# Setting the share of Br replaced by Cl for a target volume per atom in Cs2SnPbBr6 (P4/mmm)

Calculations with PET-OMAD-S in UPET are used to find the share of Br replaced by Cl at which the volume per atom of Cs2SnPbBr6 (P4/mmm) comes to 36.8 Å³, within 0.2 Å³. The available runs cover 0, 16.7, 50, 83.3 and 100 % and nothing in between.

Starting from 16.7 %, the calculation gives 38.5 Å³.

That is too high, and a single run does not show which way to go, so a second run follows at 83.3 %. It gives 35.2 Å³.

The last two results, joined by a straight line, suggest about 51 %. At 50 %, the nearest setting on offer, the value is 36.8 Å³.

With the target reached within the tolerance, no further runs are needed. In total the search took three runs.

Here are all the runs from this search, in the order they were carried out.

```
share replaced (%)  volume per atom (Å³)
16.7                                38.5
83.3                                35.2
50                                  36.8
```